Finding a suitable lattice thermal conductivity at 300 K among crystals of three elements

The aim is to find, among 13 crystals of three elements, a crystal whose lattice thermal conductivity at 300 K is 13.4 W/(m K) to within 2.0 W/(m K). Candidates were calculated one after another using PET-OMat-S in UPET.

The following table lists the transverse speed of sound of each candidate, taken from earlier calculations.

```
candidate     structure  transverse speed of sound (km/s)
Li2CuSb           F-43m                              2.34
Al6SbP5            P3m1                              3.83
Ag2SiTe3         Cmc2_1                              1.52
ScPdSb     half-Heusler                              2.66
ZrCoAs     half-Heusler                              3.33
Al2SbP            P-4m2                              3.21
Al3PN2           Cmc2_1                              5.62
GaAlN2           Pmn2_1                              5.04
Ga2Se2S            Imm2                              2.17
Na6SeS2          I4/mmm                              2.63
MgGeN2             R-3m                              5.12
MgHgS2            I-42d                              1.93
Cd2TeSe           P-4m2                              1.62
```

Within crystals of three elements, the transverse speed of sound and the lattice thermal conductivity at 300 K have mostly risen together in earlier results, those with a higher transverse speed of sound having a higher lattice thermal conductivity at 300 K. The next candidate is chosen accordingly.

The search begins with Al6SbP5, which gives 26.8 W/(m K). The next candidate is Al2SbP, selected for its lower transverse speed of sound of 3.21 km/s, since the previous value was too high. Its result is 33.4 W/(m K). Against the rule of thumb, Al2SbP takes the result further from the target. This indicates that the transverse speed of sound does not account for everything, and the search is continued. As the result exceeds the target, the search moves to a lower transverse speed of sound. The next candidate, Li2CuSb (2.34 km/s), yields 2.7 W/(m K). Linear estimate from the last two results: a transverse speed of sound of about 2.64 km/s. The closest remaining candidate is Na6SeS2, at 2.63 km/s. It gives 2.7 W/(m K). The next candidate is ScPdSb, selected for its higher transverse speed of sound of 2.66 km/s, since the previous value was too low. Its result is 12.1 W/(m K). The result falls within the tolerance, so this crystal is the one that was looked for, and the search ends after five runs.